Problem: find a crystal among 10 films that contain manganese with a net spin moment per atom of 0.959 μB, within 0.030 μB. Method: calculate the net spin moment per atom with LDA in SIESTA 5.4.2, candidate by candidate. All crystal structures had first been relaxed with PBEsol, and the calculations start from these.

From earlier calculations we know the density of states near the Fermi level of each candidate. These values are collected below.

<table>
<tr><th>candidate</th><th>crystal structure</th><th>film</th><th>DOS within 0.2 eV of the Fermi level (states/eV per atom)</th></tr>
<tr><td>MnPdTe2(10-10)</td><td>P-3m1</td><td>3.6 Å</td><td>0.656</td></tr>
<tr><td>TaMn2Al(110)</td><td>Heusler</td><td>8.4 Å</td><td>1.003</td></tr>
<tr><td>MnCoNiPt(110)</td><td>Pmm2</td><td>8.5 Å</td><td>1.288</td></tr>
<tr><td>VMnO4(100)</td><td>Cmmm</td><td>9.4 Å</td><td>0.486</td></tr>
<tr><td>YMnAl(100)</td><td>P4/nmm</td><td>10.5 Å</td><td>1.052</td></tr>
<tr><td>Mn3Sb2P(10-10)</td><td>–</td><td>10 Å, P at the surface</td><td>0.841</td></tr>
<tr><td>MnFeCo2(110)</td><td>P4mm</td><td>5.1 Å</td><td>1.604</td></tr>
<tr><td>MnAu4(110)</td><td>I4/m</td><td>9.1 Å</td><td>0.403</td></tr>
<tr><td>MnFe2Ni3(001)</td><td>P2/m</td><td>18.2 Å</td><td>1.164</td></tr>
<tr><td>MnNi3(111)</td><td>Cu3Au type</td><td>6.1 Å</td><td>1.507</td></tr>
</table>

The choice is guided by earlier results for films that contain manganese, in which a higher density of states near the Fermi level mostly comes with a larger net spin moment per atom.

The first candidate is MnNi3(111), with a net spin moment per atom of 1.221 μB. Since the value is too high, we choose MnCoNiPt(110), whose density of states near the Fermi level is lower, at 1.288 states/eV per atom. Its result is 1.511 μB. This runs against the rule of thumb: MnCoNiPt(110) takes us further from the target. Other factors besides the density of states near the Fermi level play a part, so the search goes on. Since the value is too high, we choose Mn3Sb2P(10-10), whose density of states near the Fermi level is lower, at 0.841 states/eV per atom. Its result is 1.472 μB. This is too high, so the next candidate should have a lower density of states near the Fermi level: VMnO4(100), with 0.486 states/eV per atom. It gives 0.550 μB. The linear estimate from the last two results is a density of states near the Fermi level of about 0.643 states/eV per atom. Of the crystals left, MnPdTe2(10-10), at 0.656 states/eV per atom, is nearest, and it gives 0.967 μB. No further crystals need to be checked, since this one is within the tolerance of the target.